I want to find which of 15 films with (11-20) faces has an ionisation energy of 5.48 eV, within 0.07 eV. I calculate the ionisation energy for one candidate at a time with WC in SIESTA 5.4.2. The crystal structures had been relaxed with PBEsol before these calculations. Listing the band gap of each candidate, taken from calculations done before:

```
candidate,crystal structure,film,band gap (eV)
MgCd4Te2Se3(11-20),R3m,8.8 Å,1.7
SnPb4TeSe4(11-20),R3m,4.3 Å,1.4
AlGa2P2N(11-20),P3m1,7.3 Å,1.4
GaAlAs2(11-20),P3m1,4.0 Å,1.9
AlCuO2(11-20),P6_3/mmc,5.7 Å,1.7
AlAs(11-20),wurtzite,4.0 Å,2.0
InBSbP(11-20),P3m1,5.8 Å,0.2
GaAs(11-20),wurtzite,8.0 Å,1.5
Tl3AsSe3(11-20),R3m,14.7 Å,0.9
In2TeC(11-20),R3m,7.9 Å,0.7
Si(11-20),P6_3/mmc,"9.6 Å, H-capped",1.3
Rb2K3Bi5S10(11-20),–,"10 Å, Rb at the surface",1.2
MgCdSeS(11-20),R3m,6.2 Å,2.4
Al4GaAs2P3(11-20),R3m,7.9 Å,1.1
ScAlN2(11-20),R-3m,4.5 Å,0.2
```

Earlier results for films with (11-20) faces show that those with a larger band gap mostly have a higher ionisation energy. I use this to choose the next candidate.

The first candidate is SnPb4TeSe4(11-20), and its ionisation energy comes out as 4.64 eV. To bring the value up I chose AlAs(11-20), whose band gap of 2.0 eV is larger. Its result is 5.64 eV. The last two results point, along a straight line, to a band gap near 1.9 eV. I ran GaAlAs2(11-20), whose band gap is 1.9 eV, and got 5.52 eV. Good enough: this crystal meets the target, and it took three runs.